The task was to identify, among 12 crystals of space group P-43m, a crystal with a band gap of 3.38 eV ± 0.10 eV. I calculated candidates one by one using PBE+D3(BJ) in VASP. From earlier calculations I already have the mean nearest-neighbour distance for every candidate, as shown in the following table.

| candidate | mean nearest-neighbour distance (Å) |
|---|---|
| Al4Sb3As | 2.562 |
| AlGa3Sb4 | 2.657 |
| MgCd3O4 | 2.069 |
| Ga4Sb3P | 2.508 |
| Ga4As3P | 2.410 |
| In4Sb3As | 2.741 |
| Ga4PN3 | 2.040 |
| InB3N4 | 1.708 |
| Ga4Sb3As | 2.561 |
| Mg3CdO4 | 2.012 |
| Al3GaSb4 | 2.663 |
| AlB3N4 | 1.636 |

For crystals of space group P-43m, earlier results show that a larger mean nearest-neighbour distance mostly goes with a smaller band gap, and I choose the next candidate on that basis.

My first calculation was for In4Sb3As. It gave 0.00 eV. To bring the value up, I picked AlB3N4, with a smaller mean nearest-neighbour distance (1.636 Å), and got 3.60 eV. A straight line through the last two results puts the target at a mean nearest-neighbour distance of about 1.704 Å. Of the remaining candidates, InB3N4 comes nearest (1.708 Å), and it gave 3.42 eV. With this result inside the tolerance, I have found the crystal, after three runs.